Goal: find the pressure that brings the density of AlB7P8 (P-6m2) to 2.260 g/cm³ within 0.020 g/cm³, using PBE+D3(BJ) calculations in VASP. For this check, calculations are possible at 0, 2, 4 and 6 GPa only, and I cannot add intermediate settings.

My first setting was 2 GPa, which gives 2.392 g/cm³. Status: the value is too high. From physics, pressure raises the density. I therefore ran 0 GPa next, which returned 2.264 g/cm³. That meets the target within tolerance. I ended the search after two runs.